Target: effective hole mass of 2.016 mₑ, within 0.070 mₑ, among 12 crystals of four elements. Method PBE, program GPAW 26.7.0, one candidate per run. The table below lists the band gap for each candidate, as obtained in earlier calculations.

```
candidate,structure,band gap (eV)
NaCuTe2H2,Pccm,1.344
Al2GaIn5P8,Amm2,1.067
MgCd2HgTe4,Cm,0.620
Zn5SnSe3S3,P3m1,0.545
Ti2SnPb3O9,P-3m1,2.278
Li4TaNb3O12,R3,3.282
Ga2In2AsP3,Amm2,0.414
CaCdC2O6,R-3,3.425
B8Bi3SbAs4,I-4m2,0.539
LuY3Al2O9,P31m,3.843
ZrTi5N4O6,Cm,1.676
Na2TaNbS6,R3,0.958
```

In earlier results for crystals of four elements, the effective hole mass is mostly larger where the band gap is larger. This was taken as a guide for the search among crystals of four elements. First run, CaCdC2O6: effective hole mass 2.141 mₑ. Above target, hence a candidate with a smaller band gap: Ti2SnPb3O9 (band gap 2.278 eV) gives 0.563 mₑ. Linear estimate: band gap about 3.334 eV. The closest remaining candidate is Li4TaNb3O12, at 3.282 eV. Result: 2.035 mₑ. The crystal sought is therefore this one. No further candidates were examined.